**Searching crystals that contain zinc for a wanted mean nearest-neighbour distance**

We search 8 crystals that contain zinc for one with a mean nearest-neighbour distance of 2.134 Å, allowing 0.020 Å either way. Each candidate is calculated on its own, with PBEsol in GPAW.

Before we start, the table shows the known mean atomic mass of every candidate.

```
candidate,structure,mean atomic mass (u)
NaZn2,P6/mmm,51.25
MgZn2CdSe2S2,Cm,61.19
Zn2CdS3,Cmc2_1,56.56
Zn3Cd3Te5Se,P3m1,104.20
MgZnAg2H6,Fm-3m,31.15
ZnSn5O6,P-3m1,62.91
MgZn7O8,Fm-3m,38.12
HgZnTe2,Cm,130.29
```

Earlier results tell us something useful about crystals that contain zinc: when the mean atomic mass is higher, the mean nearest-neighbour distance is mostly larger as well. This guides which candidate we pick.

First we calculate NaZn2 and get a mean nearest-neighbour distance of 2.747 Å. To bring the value down, we go to a crystal with a lower mean atomic mass: MgZnAg2H6, at 31.15 u. This gives 1.952 Å. With a straight line through the last two results, the target should be at a mean atomic mass of about 35.75 u. Nearest to that among the rest is MgZn7O8, at 38.12 u, which gives 2.125 Å. We have found our crystal, so the search is finished.